We want the strain along [0001] under uniaxial stress at which Zn (hcp) has a minimum optical phonon frequency of 76.4 cm⁻¹, within 0.4 cm⁻¹. To find it, runs are made with r2SCAN in the unnamed plane-wave code. A run may be requested at -2, -1, 0, +1 and +2 %, but not at any other setting.

Starting at −1 %, we obtain 81.3 cm⁻¹. This is above the target. With only one result, the direction is not yet known, so a second run at 0 % is needed. It yields 78.8 cm⁻¹.

A linear estimate from the last two runs puts the target at roughly +1.0 %. We therefore run at +1 %, the closest available setting, and obtain 76.6 cm⁻¹. Since this is close enough to 76.4 cm⁻¹, the search ends at this point.